### Adjusting the biaxial strain in the plane normal to [001] to reach a target band gap in AlN (wurtzite)

For AlN (wurtzite), we want to find the biaxial strain in the plane normal to [001] at which the band gap comes to 4.03 eV, within 0.02 eV. We answer this with calculations using PBE in the unnamed code. The settings available to us are limited to -2.97, -0.22, 0, +0.66 and +2.36 %, so the search has to stay within these values.

We begin at +0.66 %. This first run gives 3.91 eV. We are too low so far. A single run does not show which way to go, so a second run at 0 % is needed. It gives 4.04 eV. This is close enough to the target of 4.03 eV, so the search ends after two runs. To hit 4.03 eV exactly, we would need a setting of about +0.051 %, as an interpolation between the runs shows.